This section describes a search for the biaxial strain in the (001) plane that brings the density of ZrHf3Se2S6 (Pm) to 6.31 g/cm³, with a tolerance of 0.03 g/cm³. All runs use LDA in SIESTA. Runs are possible at the following settings only: 0, +1.5, +3 and +4.5 %.

At +3 %, a value of 6.12 g/cm³ is obtained in the first run. So far the result is too low. It is known that stretching a crystal usually lowers its density. The search is therefore moved to +1.5 %, and 6.25 g/cm³ is obtained. Since the last change brought the value closer but not yet to the target, a run at 0 %, beyond the previous setting, is carried out and yields 6.40 g/cm³. Neither 0 % nor +1.5 % gives a result within the tolerance, although the target of 6.31 g/cm³ lies between their results and no setting exists between them. The nearest result is 6.25 g/cm³, obtained for +1.5 %. By straight-line interpolation, the target would be reached at about +0.9 %.

The runs described in this section are collected below in the sequence in which they were made.

| strain (%) | density (g/cm³) |
|---|---|
| 3 | 6.12 |
| 1.5 | 6.25 |
| 0 | 6.40 |